The question addressed by these PET-OMat-S calculations in UPET 0.3.1 is at which strain along [010] under uniaxial stress the uniaxial stress of Mg4Cd3O7 (Imm2) equals -0.43 GPa, within a tolerance of 0.10 GPa. Only the settings -1, -0.5, +0.5 and +1 % were available for the runs.

Starting from +0.5 %, the first result is 0.46 GPa. At this point the result is too high. It is known that more stretching needs more tensile stress. This points the search toward -1 %, where the value is -0.99 GPa.

From the last two runs, a linear estimate puts the target at about -0.42 %. The closest setting available is -0.5 %, and there the result is -0.49 GPa. This is within the tolerance of the target, so the search ends here.

The table below lists all runs described above, in the order in which they were made.

<table>
<tr><th>strain (%)</th><th>uniaxial stress (GPa)</th></tr>
<tr><td>0.5</td><td>0.46</td></tr>
<tr><td>-1</td><td>-0.99</td></tr>
<tr><td>-0.5</td><td>-0.49</td></tr>
</table>